# Search among point defects in crystals that contain magnesium for a given maximum gap near the Fermi level

This search looks for a maximum gap near the Fermi level of 2.4 eV, within 0.2 eV, among 12 point defects in crystals that contain magnesium. Each candidate is calculated in turn, using HSE06 in VASP 6.6.1. Below is the distance to the site's neighbours for each candidate. These values come from earlier calculations.

| candidate | crystal structure | defect | mean distance to neighbours (Å) |
|---|---|---|---|
| MgZnO2 | I-42d | 25% Li, +0.75% biaxial strain in the (001) plane | 2.007 |
| Mg2Si2AsP3 | C2 | Sb-doped, cell of 64 atoms | 2.632 |
| Li2Mg2BiAs | P-4m2 | 25% Sn | 2.832 |
| Mg2AlAgTe4 | I-42m | S-doped, cell of 40 atoms | 2.494 |
| MgSiP2 | I-42d | Sb-doped, cell of 64 atoms | 2.521 |
| BaMgF4 | Cmc2_1 | 12.5% Cl | 2.450 |
| Mg2AlAgS4 | I-42m | Fe-doped, cell of 64 atoms | 2.388 |
| Mg2C3 | Pnnm | 8.33% O | 1.955 |
| MgCu2GeTe4 | I-42m | 25% As | 2.436 |
| MgPSe3 | – | Bi-doped, sheet, cell of 40 atoms | 2.584 |
| Mg2PN3 | Cmc2_1 | 25% As | 1.779 |
| MgZnSe2 | Cm | Al-doped, +0.8% biaxial strain in the (10-10) plane, cell of 32 atoms | 2.464 |

The search relies on a rule for point defects in crystals that contain magnesium. From earlier results, those with a larger distance to the site's neighbours mostly show a smaller maximum gap near the Fermi level.

First we calculate Bi-doped MgPSe3. The maximum gap near the Fermi level is 1.3 eV. Too low. We pick a candidate with a smaller distance to the site's neighbours, Fe-doped Mg2AlAgS4 (2.388 Å). The result is 3.3 eV. A straight line through the last two results points to a distance to the site's neighbours of about 2.476 Å. So Al-doped MgZnSe2, with 2.464 Å, is next. This gives 2.4 eV. This crystal is the match. The search took three runs.